Among 12 crystals that contain gallium, the workflow seeks one with a minimum direct gap within 0.100 eV of 3.820 eV, calculating the minimum direct gap with PBEsol in SIESTA 5.4.2 for one candidate at a time. All calculations use structures relaxed earlier with PBE. The mean atomic mass is available for all candidates beforehand:

<table>
<tr><th>candidate</th><th>structure</th><th>mean atomic mass (u)</th></tr>
<tr><td>Ga2SiGeO7</td><td>Cm</td><td>32.0</td></tr>
<tr><td>LuGaO3</td><td>I4/mcm</td><td>58.5</td></tr>
<tr><td>AlGaO3</td><td>R3</td><td>28.9</td></tr>
<tr><td>Ga3AlAs4</td><td>P3m1</td><td>67.0</td></tr>
<tr><td>GaPO4</td><td>P3_121</td><td>27.4</td></tr>
<tr><td>YGa3N4</td><td>R-3m</td><td>44.3</td></tr>
<tr><td>GaInO3</td><td>R-3</td><td>46.5</td></tr>
<tr><td>Na2GaCoO4</td><td>P-3m1</td><td>29.8</td></tr>
<tr><td>Al2Ga3P5</td><td>I-4m2</td><td>41.8</td></tr>
<tr><td>GaFeO3</td><td>R-3</td><td>34.7</td></tr>
<tr><td>ScGaSi2O7</td><td>C2</td><td>25.7</td></tr>
<tr><td>Al2GaInN4</td><td>P3m1</td><td>36.8</td></tr>
</table>

For crystals that contain gallium, the minimum direct gap is mostly smaller where the mean atomic mass is higher, according to earlier results. The next candidate is chosen on this basis.

Run 1: Ga3AlAs4, giving 0.385 eV.

The result lies below the target, so the search moves to a lower mean atomic mass. GaFeO3, at 34.7 u, gives 0.913 eV.

Next, with a lower mean atomic mass: ScGaSi2O7 (25.7 u), giving 3.886 eV.

The search stops here, since this crystal matches 3.820 eV.